## Finding the biaxial strain in the (0001) plane that gives MoSn3S8 (R-3m) the wanted volume per atom

Goal: the biaxial strain in the (0001) plane that brings the volume per atom of MoSn3S8 (R-3m) to 24.5 Å³, within 0.1 Å³. Each run is a calculation with PET-MAD-S 1.6 in UPET 0.3.1. The setup allows runs at -1.2, 0, +1.2 and +2.4 %, with no settings in between or beyond these.

At 0 % the result is 23.6 Å³. The value so far is too low. Since stretching a crystal usually gives it more volume, the next run moves to +2.4 %, which gives 24.5 Å³. That is close enough to the target of 24.5 Å³, and the search stops after two runs.